Nb2B2SO7 (Cm): biaxial strain in the (010) plane for a specified mean nearest-neighbour distance

At which biaxial strain in the (010) plane does Nb2B2SO7 (Cm) have a mean nearest-neighbour distance of 1.6003 Å, within 0.0010 Å? This is determined with PBE calculations in CP2K. Only the following settings are available for runs: -3, -2, -1 and 0 %.

The search begins at 0 %, with a result of 1.6079 Å. The current value is too high, and stretching a crystal usually moves its atoms apart. The search therefore moves to -2 %. The result there is 1.5984 Å. The runs at -2 % and 0 % bracket the target. At -1 %, between them, the result is 1.6032 Å. Look at -2 % and -1 %. No other setting lies between them. The target of 1.6003 Å falls between their results. But both results miss the tolerance. So the search ends with -2 % as the closest, at 1.5984 Å. Drawing a straight line between the two results gives about -1.6 %.